Goal: find the pressure at which the lattice parameter a of SiC (zinc blende) reaches 4.3112 Å, within 0.0020 Å. We run PBEsol calculations in VASP. We can run the calculations only at 0, 2, 4 and 8 GPa.

We begin with 2 GPa, which yields 4.3462 Å.
The current value is too high. Because pressure usually shortens the lattice parameters, the search continues with 8 GPa and gets 4.3101 Å.
The result falls within the tolerance, and the search ends.